Calculations with PET-OMat-S (UPET) are used to find the biaxial strain in the (10-10) plane that brings the density of Fe3Sn (P6_3/mmc) to 8.606 g/cm³, within 0.008 g/cm³. Calculations are available only at the following settings: -0.5, 0, +0.5 and +1 %.

An initial run at 0 % gives 8.550 g/cm³.

The result so far is too low. Given that stretching a crystal usually lowers its density, -0.5 % is chosen next and yields 8.607 g/cm³.

The target of 8.606 g/cm³ is thus reached within tolerance after two runs.